Target: an effective electron mass of 0.80 mₑ, within 0.02 mₑ, among 12 crystals that contain boron. Candidates are calculated one at a time with LDA in GPAW. Before these calculations, all structures had been relaxed with rev-vdW-DF2.

Previously calculated band gaps of the candidates are as follows.

```
candidate  structure  band gap (eV)
GaIn2B3N6        P-6          1.804
GaInBN3       P6_3/m          1.464
BAs             P3m1          0.508
InB2N3      P6_3/mcm          2.249
AlB4N5            Cm          1.844
Al2B2AsN3       Pmm2          1.031
AlGaB2N4       P-6m2          1.436
Ga3In2BN6        P-6          0.932
BN             P-6m2          4.159
BN              Fmm2          3.222
B5SbN6            Cm          2.789
B2PN            Pmm2          1.210
```

For crystals that contain boron, earlier results indicate that band gaps and effective electron masses mostly rise together. Candidates are chosen accordingly. First candidate: AlGaB2N4. Its effective electron mass is 0.75 mₑ. That is too low. Next comes a crystal with a larger band gap: GaInBN3, at 1.464 eV. It gives 0.38 mₑ. GaInBN3 moves the value away from the target. The rule of thumb fails here, and band gap is not the only factor. The search continues. As that fell short of the target, BN (Fmm2) followed, a crystal with a larger band gap (3.222 eV), and it gave 0.47 mₑ. Below target. BN (P-6m2), whose band gap is larger at 4.159 eV, gives 0.81 mₑ. This crystal is the one sought. Search complete.